Goal: a lattice parameter a of 3.221 Å for Al8C3N4 (R-3m), within 0.003 Å, by choice of pressure. The runs are done with MACE-MPA-0 in MACE 0.3.16. Only the settings 0, 2.5, 5 and 10 GPa are available for runs.

A first run at 0 GPa returns 3.249 Å.

So far the result is too high. We know that pressure usually shortens the lattice parameters. This points to 2.5 GPa as the next setting, which gives 3.235 Å.

A straight line through the last two runs reaches the target at about 5.0 GPa. The nearest available setting is 5 GPa, which gives 3.221 Å.

The result lies within the tolerance, and the target of 3.221 Å is met after three runs.

The table gives each of these runs in the order in which they were carried out.

\begin{tabular}{lr}
\hline
pressure (GPa) & a (Å) \\
\hline
0 & 3.249 \\
2.5 & 3.235 \\
5 & 3.221 \\
\hline
\end{tabular}